At which biaxial strain in the (11-20) plane does the in-plane stress of Zr2SN2 (P-3m1) reach -3.513 GPa, within 0.600 GPa? We answer this with PET-OMat-S+D3(BJ) calculations in UPET. In this exercise, calculations are limited to -2.4, -1.2, +1.2 and +2.4 %.

Starting at -2.4 %, we obtain -6.757 GPa. We move to +1.2 %, since the value so far is too low and more stretching needs more tensile stress. This run gives 3.192 GPa.

The linear estimate from the last two runs is about -1.2 %. Of the available settings, -1.2 % is nearest. It gives -3.344 GPa. That is close enough to the target of -3.513 GPa, and we stop after three runs.